# Screening crystals that contain calcium for a given density of states near the Fermi level

This section searches 9 crystals that contain calcium for one with a density of states near the Fermi level of 0.536 states/eV per atom within 0.020 states/eV per atom. Each candidate's density of states near the Fermi level is calculated in turn with TPSS, using VASP 6.6.1. Structural relaxation was carried out separately, with PBE, before the present calculations were run.

The candidates, with their previously known mean atomic masses, are these:

```json
[
  {"candidate": "CaAl2GeC (P3m1)", "mean atomic mass (u)": 35.74},
  {"candidate": "CaZrSi2Pb2 (Imm2)", "mean atomic mass (u)": 100.31},
  {"candidate": "Ba2CaOsO6 (Fm-3m)", "mean atomic mass (u)": 60.10},
  {"candidate": "CaOsS3 (cubic perovskite)", "mean atomic mass (u)": 65.30},
  {"candidate": "CaZrSi2Sn2 (Imm2)", "mean atomic mass (u)": 70.82},
  {"candidate": "SrCaFe2O6 (P4/mmm)", "mean atomic mass (u)": 33.54},
  {"candidate": "CaSiGe (R3m)", "mean atomic mass (u)": 46.93},
  {"candidate": "CaSn (Cmcm)", "mean atomic mass (u)": 79.39},
  {"candidate": "CaOsS3 (I4/mcm)", "mean atomic mass (u)": 65.30}
]
```

The choice is guided by earlier results for crystals that contain calcium, in which a higher mean atomic mass usually accompanies a higher density of states near the Fermi level.

A first calculation, for CaAl2GeC, returns 0.200 states/eV per atom.

With the value below the target, a candidate with a higher mean atomic mass is needed, and CaZrSi2Sn2 (70.82 u) gives 0.527 states/eV per atom.

With this the search is complete after two runs: this is the crystal required.